## The mean nearest-neighbour distance of Cd3SeS2 (Cm) as a function of biaxial strain in the (100) plane, and where it hits the target

Target: a mean nearest-neighbour distance of 2.5217 Å for Cd3SeS2 (Cm), with a tolerance of 0.0009 Å. The setting to vary is the biaxial strain in the (100) plane, and the calculations use LDA in CP2K 2026.2. Only the settings -2.25, -1.5, -0.75 and 0 % are available, so the search is limited to these values.

The search opens with a run at −2.25 %, which gives 2.5151 Å. The value so far is too low. Since stretching a crystal usually moves its atoms apart, we move to −0.75 %, which gives 2.5242 Å.

The linear estimate from the last two runs puts the target near −1.16 %. We run at −1.5 %, the closest setting available, and get 2.5195 Å. The target of 2.5217 Å lies between the results for −1.5 % and −0.75 %, which are neighbouring settings, but neither result is within the tolerance. The closest is −1.5 %, with 2.5195 Å. A straight line between the two results reaches the target at about −1.15 %.

For reference, here are all the runs from this search, in the order they were carried out:

```
strain (%)  mean nearest-neighbour distance (Å)
−2.25                                    2.5151
−0.75                                    2.5242
−1.5                                     2.5195
```